**Finding the pressure that brings Al5CoCu3 (P2/m) to a chosen lattice parameter c**

We look for the pressure that brings the lattice parameter c of Al5CoCu3 (P2/m) to 6.6917 Å, within 0.0050 Å, using PBEsol calculations in VASP 6.6.1. We can compute the crystal only at 0, 2, 4 and 6 GPa.

A first calculation at 0 GPa yields 6.7983 Å. The current value is too high. It is known that pressure usually shortens the lattice parameters, so the search shifts to 2 GPa and finds 6.7603 Å. A straight line through the last two runs reaches the target at about 5.6 GPa. The nearest available setting is 6 GPa, and it gives 6.6919 Å. That is within the tolerance, so the search stops here.